This search seeks the biaxial strain in its plane at which the electron affinity of CdPSe3 (single layer) equals 4.8 eV within 0.1 eV, computed with PBEsol in CP2K. Calculations are available only at 0, +1, +2 and +4 %.

The first run, at 0 %, gives 4.2 eV. An end setting was tried first, and its result fell below the target. Settings on one side are left, so +2 % is run next, yielding 4.5 eV. The last two results, joined by a straight line, meet the target near +4.0 %. At +4 %, the closest available setting, the value is 4.8 eV. This is within tolerance of the target, and no further runs are needed.